### A search among crystals of two elements for a chosen density

We search 12 crystals of two elements for a crystal whose density is 6.09 g/cm³ to within 0.40 g/cm³. Each candidate is calculated separately with revPBE, using SIESTA.

For all candidates, the mean atomic mass is known in advance:

```
candidate	mean atomic mass (u)
AlAs (wurtzite)	51
LaGa2 (P6/mmm)	93
YZn (CsCl type)	77
LaHg (CsCl type)	170
Ni3Pt (Cu3Au type)	93
HfO2 (fluorite)	70
CrB (I4_1/amd)	31
Al4C3 (R-3m)	21
IrSe2 (rutile)	117
GeSn (zinc blende)	96
CuPt3 (Cu3Au type)	162
YNi2 (cubic Laves)	69
```

Among crystals of two elements, a higher mean atomic mass has mostly gone with a higher density in earlier results. This guides which candidate to try next.

The search begins with LaHg, for which the density is 9.46 g/cm³.

This is too high, so we move to a crystal with a lower mean atomic mass: CuPt3, with 162 u. It gives 17.94 g/cm³.

This goes against the rule: CuPt3 is further from the target, not closer. The mean atomic mass evidently does not decide everything, and the search goes on. Since the result is above the target, the next candidate should have a lower mean atomic mass. We choose CrB (31 u), which gives 6.19 g/cm³.

The result is within the tolerance, so this is the crystal we were looking for.